# The minimum direct gap we want: a search through crystals that contain tungsten

You want to know which of 15 crystals that contain tungsten comes to a minimum direct gap of 0.886 eV, give or take 0.020 eV. I work through them one at a time with PBE+D3(BJ) in GPAW.

For each candidate, the mean atomic mass is already known. The table gives it.

| candidate | structure | mean atomic mass (u) |
|---|---|---|
| WTeSe | P6_3mc | 130.1 |
| W4Se7S | P3m1 | 110.0 |
| W4Se5S3 | Pm | 102.2 |
| W2SeS3 | Pmm2 | 90.5 |
| Cu2WSe2S2 | P2 | 76.1 |
| W2Te3Se | P3m1 | 138.2 |
| WMo3Te2Se3S3 | Pm | 88.3 |
| WMoS4 | Pmma | 68.0 |
| W3MoTe3Se4S | Pm | 114.9 |
| W3MoSe3S5 | Pm | 87.1 |
| Cu2WSe2S2 | Fmm2 | 76.1 |
| W2Mo2TeS7 | P3m1 | 76.0 |
| WMo3S8 | Cm | 60.7 |
| W2TeSe3 | Pmm2 | 122.0 |
| W4Se3S5 | P1 | 94.4 |

I let earlier results for crystals that contain tungsten guide the choice. In those, the minimum direct gap is mostly smaller where the mean atomic mass is higher.

First comes W4Se3S5. Its minimum direct gap is 1.128 eV. The value is too high. Next is W2TeSe3, with a higher mean atomic mass of 122.0 u, and it gives 0.895 eV. This meets the target 0.886 eV within the tolerance, and the search ends with this crystal.